The task is to find the biaxial strain in the (001) plane that gives TaNbO5 (P2/m) an in-plane stress of 0.872 GPa within 0.100 GPa. Each run is a PET-MAD-S 1.6 calculation in UPET. We can run the calculations at -2.4, -1.2, +1.2 and +2.4 % and at no other setting.

Starting at +1.2 %, the result is 0.530 GPa.

So far the value is too low. The next setting follows from the fact that more stretching needs more tensile stress, which points to +2.4 %. Its result is 1.149 GPa.

There is no setting between +1.2 % and +2.4 %, and the target of 0.872 GPa sits between their results without either being within the tolerance. The closest is +2.4 %, giving 1.149 GPa. A linear estimate for the target is about +1.9 %.